The aim of this search is a maximum zone-centre phonon frequency without LO shift of 338.3 cm⁻¹ within 8.0 cm⁻¹ among 11 crystals of two elements. The maximum zone-centre phonon frequency without LO shift of each candidate was calculated individually with PBE in VASP 6.6.1.

The table below gives the mean nearest-neighbour distance of every candidate, taken from earlier calculations.

```
candidate,structure,mean nearest-neighbour distance (Å)
AlRh2,I4/mmm,2.5504
MgS2,R-3m,2.2694
Co2Pd,CdI2 type,2.4945
NbMo3,Cmmm,2.7290
Al3Mo,I4/mmm,2.6910
SiSn3,P6_3mc,2.6883
LaMg3,Fm-3m,3.2487
Cu2Pt,P-3m1,2.5865
Ta2S5,Cmmm,2.3932
ZnSe,zinc blende,2.4853
PtTe2,CdI2 type,2.7247
```

To choose among the candidates, I relied on earlier results for crystals of two elements: in these, the maximum zone-centre phonon frequency without LO shift is mostly lower where the mean nearest-neighbour distance is larger. The first candidate is Ta2S5, whose maximum zone-centre phonon frequency without LO shift comes out as 398.5 cm⁻¹. To bring the result down, I turned to AlRh2, which has a larger mean nearest-neighbour distance of 2.5504 Å. Its result is 335.2 cm⁻¹. This crystal is therefore the one I was looking for.